### Finding the thickness of a film with (010) faces at which AlAuS3 (Cc) reaches the wanted band gap

For AlAuS3 (Cc), I look for the thickness of a film with (010) faces at which the band gap comes to 0.438 eV, within 0.040 eV, using PBEsol in VASP. The available runs cover 5.6, 11.3, 16.9 and 22.5 Å, with nothing in between.

At 22.5 Å, the first run comes out at 0.272 eV.

A value below the target came from the very first run, which used an extreme setting. Only the settings on the opposite side are left, and 16.9 Å is tried next, giving 0.431 eV. That result is close enough to 0.438 eV, and the search ends after two runs.